This brief records a search among 10 crystals of space group Imm2 for a maximum zone-centre phonon frequency without LO shift of 459 cm⁻¹ (tolerance 20 cm⁻¹). Each candidate is calculated in turn with MACE at the MACE-MPA-0 level. For each candidate, the mean nearest-neighbour distance has already been calculated. These values are as follows.

| candidate | mean nearest-neighbour distance (Å) |
|---|---|
| GeSn3C2 | 2.29 |
| Sr6GeSnO2 | 2.71 |
| Fe3CoNi3 | 2.49 |
| Na2Bi2Te3Se | 3.07 |
| AlIn2As2P | 2.49 |
| KLi2AuO2 | 2.07 |
| LuYGa2O6 | 2.03 |
| MgCd4Te5 | 2.86 |
| Fe3NiB4 | 1.95 |
| MnCrTe2 | 2.83 |

Earlier results for crystals of space group Imm2 show that those with a larger mean nearest-neighbour distance mostly have a lower maximum zone-centre phonon frequency without LO shift. This relation guides the choice of the next candidate. The search starts with AlIn2As2P, and the result is 371 cm⁻¹. Since the value falls short of the target, the next candidate has a smaller mean nearest-neighbour distance. This is GeSn3C2 (2.29 Å), which yields 468 cm⁻¹. Since the value is sufficiently close to the target of 459 cm⁻¹, this is the crystal that was being looked for. The search required two runs.